The question here is which of 11 crystals of space group I4/mmm has a formation energy of 0.13 eV/atom, within 0.02 eV/atom. The formation energy is calculated with PBE+rVV10L in VASP 6.6.1, for one candidate at a time.

The volume per atom of each candidate is already known from earlier calculations and is listed in the following table.

```
candidate  volume per atom (Å³)
Sn4As                    25.461
WGe2                     15.376
Al4Pt                    15.740
Al4Ag                    16.543
NbAl3                    15.912
AsP4                     17.637
Pb4As                    28.957
NbGa3                    15.896
WSi2                     13.579
Bi4As                    28.619
MoN                      11.713
```

Earlier results for crystals of space group I4/mmm show that those with a larger volume per atom mostly have a higher formation energy as well, and this guides the choice among the candidates.

We begin with Al4Pt, for which the calculation gives −0.37 eV/atom.

Being too low, this points towards a larger volume per atom. The candidate Bi4As, with a volume per atom of 28.619 Å³, gives 0.14 eV/atom.

With this value inside the tolerance, the crystal in question has been found.